A crystal with a chosen change in volume per atom among point defects in crystals that contain selenium

The task is to find which of 10 point defects in crystals that contain selenium has a change in volume per atom of -1.9 %, within 0.1 %. The change in volume per atom is calculated for one candidate at a time, with PBEsol in the unnamed code.

The distance to the site's neighbours of every candidate is known from earlier calculations. It is listed below.

\begin{tabular}{lrrr}
\hline
candidate & crystal structure & defect & mean distance to neighbours (Å) \\
\hline
Sn2SeS3 & R-3m & Bi-doped, cell of 24 atoms & 3.091 \\
Mg6TeSeS4 & P3m1 & P-doped, cell of 48 atoms & 2.443 \\
Cu2ZnSnSe4 & I-42m & Bi-doped, cell of 40 atoms & 2.817 \\
In2Ag2Se3S & C2 & Zn-doped, cell of 32 atoms & 2.417 \\
GaCuHg2Se4 & I-42m & Cd-doped, cell of 32 atoms & 2.627 \\
GaCuSe2 & P3m1 & Al-doped, cell of 36 atoms & 2.452 \\
InAgSe2O8 & C2/m & N-doped, cell of 48 atoms & 1.689 \\
CdAg2SnSe2S2 & Fmm2 & 25\% Zn & 2.413 \\
Mg2Cd2Te3Se & C2 & 8.33\% Sb & 2.786 \\
InCuSe2 & I-42d & 25\% Sn, +1.5\% biaxial strain in the (001) plane & 2.729 \\
\hline
\end{tabular}

Earlier results cover point defects in crystals that contain selenium. In them, a larger change in volume per atom usually accompanies a larger distance to the site's neighbours. That trend guides which candidate comes next.

The opening candidate is Bi-doped Sn2SeS3, with a result of 0.2 %. This lies above the target. The search moves to a smaller distance to the site's neighbours. The candidate is Cd-doped GaCuHg2Se4 (2.627 Å), and it gives -0.1 %. Too high. The next pick is Zn-doped In2Ag2Se3S, whose distance to the site's neighbours is smaller, at 2.417 Å. The result is -1.9 %. This crystal is the one sought. The search ends.